### Screening of crystals of four elements by minimum direct gap

The aim was to find which of 14 crystals of four elements had a minimum direct gap of 3.7 eV, within 0.1 eV. The minimum direct gap was calculated with PBEsol+D3(BJ) in GPAW for one candidate at a time. The crystal structures had been relaxed beforehand with PBE. For all candidates, the mean atomic mass was available beforehand. The values are listed below.

| candidate | structure | mean atomic mass (u) |
|---|---|---|
| Au2BiAsO8 | C2 | 67.2 |
| ZnAl6SiN8 | Pm | 23.0 |
| MgAl4SnO8 | F-43m | 27.1 |
| B4Sb2AsP | Pm | 49.1 |
| ZnAg2SiSe4 | I-4 | 78.1 |
| Al2InAs2P | Imm2 | 58.3 |
| Mg2Hg3Te4S | Cm | 119.3 |
| Na4Ag2SbAs | Amm2 | 63.0 |
| Mg3Zn2CdO6 | Cm | 34.3 |
| KLaSn2O6 | Fm-3m | 51.1 |
| AlGa2InS6 | Cm | 47.4 |
| RbAgAu6S4 | Cm | 125.3 |
| Ba2MgB6O12 | R-3 | 26.5 |
| Cd3TeSeS | Imm2 | 96.0 |

In earlier results for crystals of four elements, crystals whose mean atomic mass was higher mostly had a smaller minimum direct gap. Candidates were chosen with this in mind.

AlGa2InS6 was calculated first, and its minimum direct gap was found to be 1.0 eV. The value lay below the target, so the search moved to a lower mean atomic mass. For ZnAl6SiN8, with 23.0 u, the calculation gave 3.7 eV. This crystal matched the target of 3.7 eV, and the search ended after two runs.